Setting the minimum direct gap of HfSeS (P3m1) through the shear strain between [1-100] and [0001]

Using r2SCAN in VASP, I looked for the shear strain between [1-100] and [0001] that brings the minimum direct gap of HfSeS (P3m1) to 1.83 eV, to within 0.01 eV. I should mention that the geometries were relaxed with PBE+D3(BJ) before these calculations were done. Keep in mind that we can run it at 0, +2.25, +4.5 and +6.75 %, and at no other setting.

I started at +6.75 %, which gave 1.78 eV. The first run was at one end of the available settings, and its result came out too low. That leaves only the settings on one side, so the next run used +4.5 %, which gives 1.83 eV. That meets the target within the tolerance, so there was no need to go further. In all, the search used two runs.